## Adjusting biaxial strain in the (001) plane to reach a set mean nearest-neighbour distance in LiGaSeS (I2_12_12_1)

Runs with HSEsol in the unnamed plane-wave code were made to find the biaxial strain in the (001) plane at which LiGaSeS (I2_12_12_1) had a mean nearest-neighbour distance of 2.345 Å, within 0.001 Å. The workflow allowed runs at -1.5, -0.75, 0, +0.75 and +1.5 % and at no other settings.

Starting at 0 %, the calculated value was 2.342 Å.

The run left the value too low. As stretching a crystal usually moves its atoms apart, the setting was moved to +1.5 %, and the result was 2.349 Å.

From the last two runs, a linear estimate placed the target near +0.64 %. The nearest available setting, +0.75 %, gave 2.345 Å.

The tolerance was met at this point, and the search ended.